The question was at which biaxial strain in the (001) plane the mean nearest-neighbour distance of Ba4AlSn3 (Pmm2) reaches 3.3108 Å, within 0.0010 Å. We answered it with PET-MAD-S 1.6 calculations in UPET 0.3.1. Runs were only possible at 0, +1.2, +2.4 and +3.6 %.

A first run was made at 0 % and gave 3.2744 Å. Because stretching a crystal usually moves its atoms apart and the last result was too low, the next setting followed directly: +1.2 %. Its run gave 3.2977 Å. Following a straight line through the last two points, the target should be reached near +1.9 %. We used +2.4 %, the nearest available setting, and obtained 3.3083 Å. The last step went the right way but not far enough, so the next run was at +3.6 %, further on. It gave 3.3107 Å. This was within the tolerance, so the search ended after four runs.